Our question is simple to state: what biaxial strain in its plane brings the film height of WMoTe4 (single layer) to 4.20 Å, to within 0.01 Å? Calculations with PW91 in SIESTA 5.4.2 will tell us. Runs are available at 0, +1, +2 and +4 % and at no other settings.

Starting at 0 %, the calculation returns 4.23 Å.

The value from the first run, made at the end of the range, is too high. The remaining settings all lie on one side, so +1 % comes next. It yields 4.20 Å. That result is close enough to 4.20 Å, and we can stop.